We run VASP with PBEsol on VSnH (P-6m2) and change the share of Sn replaced by Ge until the density lands on 6.70 g/cm³, within 0.05 g/cm³. Here the calculations cover 0, 25, 50, 75 and 100 % and no other settings.

Running first at 75 %, we get 6.98 g/cm³. That is too high, and one run doesn't tell us which way to go, so we try 25 % next, which gives 7.44 g/cm³.

That step goes the wrong way, so we cross over to 100 %, on the other side, and get 6.73 g/cm³. We now hit 6.70 g/cm³ within the tolerance, which finishes the search after three runs.